Searching crystals that contain carbon for a given density

Out of 13 crystals that contain carbon, we want the one with a density of 5.999 g/cm³, within 0.300 g/cm³. Candidates are calculated in turn with PBE, using GPAW 26.7.0.

Listed below is the known mean atomic mass for each of the candidates.

```
candidate  structure  mean atomic mass (u)
CdNi3C         Pm-3m                 60.10
HfTaC2           R3m                 95.87
LiAgB2C2       P-3m1                 26.74
Ca4CSI2         C2/m                 57.27
Ru2Mo2CN3       P3m1                 56.01
Zr2AlC      P6_3/mmc                 55.36
TaWC2           Pmm2                 97.20
Ge4SnC          P3m1                 70.21
ZrTaAlC3        C2/m                 55.86
SiC3            P3m1                 16.03
Co3PbC         Pm-3m                 79.20
ZrTa3C4        Pm-3m                 85.26
HfTiC2          R-3m                 62.59
```

Among crystals that contain carbon, a higher mean atomic mass has mostly gone with a higher density in earlier results. That guides which candidate we try.

We start with ZrTaAlC3: 8.123 g/cm³. Above the target, so a lower mean atomic mass is next: LiAgB2C2 with 26.74 u. Result: 4.995 g/cm³. Since that is too low, we choose Zr2AlC, with a higher mean atomic mass of 55.36 u, and obtain 5.293 g/cm³. Look at the interval first. The rule and the results put the wanted mean atomic mass between 55.36 u and 55.86 u. Then look at what is still untried: none of it lands in that interval. That leaves Zr2AlC as the closest result, at 5.293 g/cm³, after three runs.